Target: a minimum optical phonon frequency of 54.92 cm⁻¹, within 3.00 cm⁻¹, among 12 crystals of space group R3m. Calculations run one candidate at a time, with PET-OMAD-S in UPET 0.3.1.

Volume per atom of each candidate, from earlier calculations:

```
candidate,volume per atom (Å³)
Y2Sc2GaN5,12.016
In5Sb4As,33.309
GaBSb2,22.773
In4AsP3,26.094
NaAsSe2,23.047
Hg5Te3Se2,32.301
AlBP2,15.778
LiAlPBr,23.497
Mg5Te3Se2,30.325
ZnAlPS,19.827
Zn4CdTe5,29.201
Ga2SbAs,25.580
```

Among crystals of space group R3m, a larger volume per atom has mostly gone with a lower minimum optical phonon frequency in earlier results, so that guides which candidate to try. The first candidate is Hg5Te3Se2. Its minimum optical phonon frequency comes out as 13.94 cm⁻¹. Since the value is too low, LiAlPBr is tried next for its smaller volume per atom of 23.497 Å³. It gives 52.93 cm⁻¹. This is the crystal sought, and the search ends.